Which of the crystals of four elements comes closest to the wanted transverse speed of sound

The goal is a crystal with a transverse speed of sound of 2.6 km/s, within 0.1 km/s, from among 12 crystals of four elements. Each candidate is computed separately using PET-OMat-S in UPET 0.3.1. The volume per atom of each candidate is known from earlier calculations and is listed below.

| candidate | volume per atom (Å³) |
|---|---|
| VPd3Pt2Si3 (Pm) | 14.7 |
| Cr4GaInC2 (P-6m2) | 12.0 |
| Mn2Fe3Ni4Pt3 (Pm) | 11.8 |
| TiTaW5Mo (R3m) | 16.3 |
| Sc2ZrHf5N2 (Amm2) | 18.6 |
| HfNb2VO8 (Pmmm) | 12.1 |
| CdNi2Ag2Ge (P-6m2) | 15.4 |
| Ti3Mo2C2N3 (R3m) | 10.0 |
| Na3InCo2O6 (C2/m) | 10.8 |
| MnCoNi4Pt2 (Pmm2) | 12.4 |
| AlGa3In4As8 (I-4m2) | 26.6 |
| ScTaRu2Si2 (Pmn2_1) | 15.4 |

Earlier results for crystals of four elements show that those with a larger volume per atom mostly have a lower transverse speed of sound. This guides the choice.

The search starts with Ti3Mo2C2N3, which gives 4.5 km/s. Since the value is too high, the search moves to a larger volume per atom. Sc2ZrHf5N2, with 18.6 Å³, gives 2.5 km/s. This crystal is the one sought, and the search ends.